Finding the strain along [010] under uniaxial stress that gives SnPbSeS (Pm) a target band gap

This page tracks a search for the strain along [010] under uniaxial stress that brings the band gap of SnPbSeS (Pm) to 0.55 eV within 0.01 eV, with each run done in Quantum ESPRESSO at the rev-vdW-DF2 level. Only the settings -2.25, -1.5, -0.75 and 0 % are available for runs, so the search is limited to these.

Starting from 0 %, the result is 0.64 eV. The first run used the setting at the very end of the range, and its result came out too high. That leaves only the settings on one side of it, so the next run used -1.5 %, which gave 0.54 eV. The result is within the tolerance, which completes the search after two runs.